## A wanted band gap among crystals that contain zinc

One candidate at a time, PBE0@PBE calculations in GPAW give the band gap of 13 crystals that contain zinc until one reaches 4.40 eV, within 0.10 eV. Before these calculations, all structures had been relaxed with r2SCAN.

Candidates with their known mean atomic mass:

| candidate | structure | mean atomic mass (u) |
|---|---|---|
| MgZnTeSe | P3m1 | 74.06 |
| Zn2Cd9HgS12 | Cm | 71.99 |
| SrCa3Zn2As4 | Amm2 | 63.83 |
| Zn3CdTe2S2 | Cmm2 | 78.48 |
| ZnCd2Br4F2 | Pmmm | 71.98 |
| Zn2Ga3InO8 | R-3m | 41.62 |
| ZnPbS2 | P-4m2 | 84.17 |
| ZnS | P3m1 | 48.72 |
| Zn5SeS4 | Imm2 | 53.41 |
| Zn3CdO4 | P-4m2 | 46.57 |
| ZnS | wurtzite | 48.72 |
| Zn4Si3GeN8 | P1 | 33.15 |
| CaZn6CdS8 | P-42m | 50.08 |

In earlier results on crystals that contain zinc, mean atomic masses and band gaps mostly move in opposite directions: a higher mean atomic mass, a smaller band gap. That guides the choice.

CaZn6CdS8 comes first, with a band gap of 3.73 eV. The last result is below the target, so the search moves to a lower mean atomic mass. Zn2Ga3InO8, with 41.62 u, gives 4.40 eV. That matches 4.40 eV within the tolerance, so this is the crystal.